HfPt3Se8 (single layer): the biaxial strain in its plane that gives a chosen band gap

This search looks for the biaxial strain in its plane that gives HfPt3Se8 (single layer) a band gap of 0.686 eV, within 0.006 eV. All runs use optB86b-vdW in VASP. The input structures had been relaxed with PBEsol first. Calculations can be done for 0, +0.8, +1.6 and +2.4 % and for no other settings.

The search starts at 0 %, which gives 0.637 eV. An extreme setting was used for the first run. The value it gave was too low. The search can only move one way from there. +0.8 % came next. It gave 0.682 eV. The target was 0.686 eV. This result is within the tolerance. No further runs are needed.